Search over biaxial strain in the (0001) plane for a target mean nearest-neighbour distance of WSe2 (P6_3/mmc)

Wanted is the biaxial strain in the (0001) plane at which the mean nearest-neighbour distance of WSe2 (P6_3/mmc) comes to 2.527 Å, give or take 0.001 Å. The answer comes from calculations with PBE+D3(BJ) in GPAW 26.7.0. The available settings are limited to -1.2, 0, +1.2 and +2.4 %.

At +2.4 %, the first calculation gives 2.549 Å.

So far the value is too high. It is known that stretching a crystal usually moves its atoms apart. This points to 0 % as the next setting. The result is 2.534 Å.

Joined by a straight line, the last two runs reach the target at about -1.1 %. So the next run is at -1.2 %, the nearest setting available. It gives 2.527 Å.

This is within the tolerance. The search ends.